From a set of 8 films that contain silver, a crystal with a band gap of 0.625 eV, allowing a deviation of 0.040 eV, is to be found. Each candidate is calculated individually in GPAW at the PBEsol level.

Earlier calculations provide the mean nearest-neighbour distance for each candidate. These values are collected below.

\begin{tabular}{lrrr}
\hline
candidate & crystal structure & film & mean nearest-neighbour distance (Å) \\
\hline
AgInTe2(11-20) & P3m1 & 9.1 Å & 2.730 \\
AgAu4(001) & C2/m & 6.1 Å & 2.796 \\
LaAgSO(100) & P4/nmm & 8.1 Å & 2.379 \\
AgAu2Sn(001) & Cmcm & 9.8 Å & 2.889 \\
Ca3GaAg2(001) & – & 14 Å, Ga at the surface & 2.912 \\
Cu2Ag(11-20) & P-3m1 & 4.0 Å & 2.496 \\
AgCl(001) & rock salt & 10.9 Å & 2.701 \\
YAgTe2(100) & P-42\_1m & 17.3 Å & 2.828 \\
\hline
\end{tabular}

In earlier results for films that contain silver, the band gap is mostly smaller when the mean nearest-neighbour distance is larger. The selection of candidates is based on this.

1. A first calculation is made for AgAu2Sn(001), yielding 0.000 eV.
2. The last result falls short of the target. A candidate with a smaller mean nearest-neighbour distance is therefore calculated: AgCl(001) (2.701 Å), which yields 0.921 eV.
3. From the last two results, a linear estimate points to a mean nearest-neighbour distance of roughly 2.761 Å. Among those left, AgInTe2(11-20) is closest with 2.730 Å. It returns 0.885 eV.
4. The last result exceeds the target. A candidate with a larger mean nearest-neighbour distance is therefore calculated: YAgTe2(100) (2.828 Å), which yields 0.631 eV.

This is within the tolerance around the target of 0.625 eV, so this crystal is the one sought. The search is ended after four runs.